### A crystal with a chosen mean nearest-neighbour distance among crystals of three elements

To find, among 13 crystals of three elements, the one with a mean nearest-neighbour distance of 2.4300 Å, within 0.0300 Å, I calculated the candidates one by one using PET-OMat-S in UPET. The mean atomic mass, which did not need calculating, is given for each candidate in the table below.

| candidate | mean atomic mass (u) |
|---|---|
| ZnCdO2 (P-6m2) | 52.4 |
| CoCuW4 (R-3m) | 143.0 |
| Al2BP3 (P3m1) | 26.3 |
| LaNi2As2 (I4/mmm) | 81.2 |
| Cd5Se3S2 (I-4m2) | 86.3 |
| VWC2 (Pmm2) | 64.7 |
| ZrHf3S8 (P2/m) | 73.6 |
| Ge2SiN4 (Imma) | 32.8 |
| MnHO2 (Cmcm) | 22.0 |
| W7MoN8 (Imm2) | 93.4 |
| HfCuGe (I4/mmm) | 104.9 |
| Ta2SiC (P4/mmm) | 100.5 |
| Zn2SeS (Pmc2_1) | 60.4 |

Among crystals of three elements, a higher mean atomic mass has mostly gone with a larger mean nearest-neighbour distance in earlier results, which helped decide which candidate to try.

My first choice was Zn2SeS, and its mean nearest-neighbour distance turned out to be 2.3939 Å.

That is too low, so next I took a crystal with a higher mean atomic mass: VWC2, whose mean atomic mass is 64.7 u. It gave 2.1544 Å.

Against expectation, the value for VWC2 drifted away from the target, a sign that the mean atomic mass is not all that matters. I went on searching. Being too low, the result pointed to a crystal with a higher mean atomic mass. That was W7MoN8, at 93.4 u, with a result of 2.1745 Å.

To bring the value up, the next candidate needed a higher mean atomic mass, so I took HfCuGe (104.9 u), which gave 2.6238 Å.

On a straight line through the previous two points the target falls at a mean atomic mass of about 99.9 u. Taking the nearest candidate left, Ta2SiC (100.5 u), gave 2.4093 Å.

This is therefore the crystal the search was meant to find, reached after five runs.